Which of the crystals of space group R3m that contain carbon had the wanted formation energy

Among 13 crystals of space group R3m that contain carbon, one was sought with a formation energy of 0.674 eV/atom, within 0.050 eV/atom. The PBE calculations, run in CP2K 2026.2, took one candidate at a time. The volume per atom of the candidates had been calculated before, and the values appear in the table below.

\begin{tabular}{lr}
\hline
candidate & volume per atom (Å³) \\
\hline
HfTiCN & 11.027 \\
Si7Ge2C & 18.970 \\
GeSn2C & 23.237 \\
Si3Ge3SnC & 20.276 \\
ZrTiC & 15.299 \\
TiSiC2 & 11.803 \\
Ga2CO & 12.922 \\
HfSiC2 & 13.219 \\
SiSn2C & 22.268 \\
ZrSiC2 & 13.498 \\
VWCN & 9.883 \\
GePb5C2 & 26.223 \\
VWPC & 12.183 \\
\hline
\end{tabular}

Previous calculations on crystals of space group R3m that contain carbon had shown a tendency for the formation energy to be higher when the volume per atom was larger. That tendency guided which candidate came next.

The search began with VWCN, which gave −0.405 eV/atom. The value was too low, pointing to a larger volume per atom. The next candidate, Si7Ge2C with 18.970 Å³, gave 0.211 eV/atom. The last two points, on a straight line, placed the target at a volume per atom of about 25.800 Å³. Among those left, GePb5C2 with 26.223 Å³ came closest. Its result was 0.833 eV/atom. A straight line through the last two results put the target at a volume per atom of about 24.369 Å³. Of the remaining candidates, GeSn2C came nearest, with 23.237 Å³, and it gave 0.703 eV/atom. That was close enough to 0.674 eV/atom, so this crystal was the one the search had been looking for. It took four runs.